# Searching over biaxial strain in the (001) plane for a target volume per atom in AlInAsN (Pmm2)

Our question: at what biaxial strain in the (001) plane does the volume per atom of AlInAsN (Pmm2) reach 18.50 Å³, within 0.03 Å³? We answer it with PBE calculations in Quantum ESPRESSO 7.5. The available settings are -1.5, -0.75, 0, +0.75 and +1.5 %. No values in between can be computed here.

Run one, at 0 %, gives 18.79 Å³.

We are too high at the moment. Recall that stretching a crystal usually gives it more volume. This points us to −1.5 %, which gives 18.51 Å³.

That meets the tolerance. No further runs are needed.